### Protocol: the strain along [1-100] under uniaxial stress needed for a target mean nearest-neighbour distance of In4Se3S (P3m1)

I want to find the strain along [1-100] under uniaxial stress at which In4Se3S (P3m1) has a mean nearest-neighbour distance of 2.6296 Å, within 0.0003 Å. For this, I run MACE-MPA-0+D3(BJ) calculations in MACE. The set of settings I can compute is fixed to -1, -0.5, 0, +0.5 and +1 %, and no other setting can be checked.

My first calculation is at -1 %, with a result of 2.6228 Å. The last run left the value too low. Given that stretching a crystal usually moves its atoms apart, the next setting should be -0.5 %. With it I get 2.6260 Å.

I estimate the target at about +0.06 % with a straight line through the previous two runs. Running at 0 %, the nearest setting, I obtain 2.6294 Å. The result lies within the tolerance. I end the search after three runs.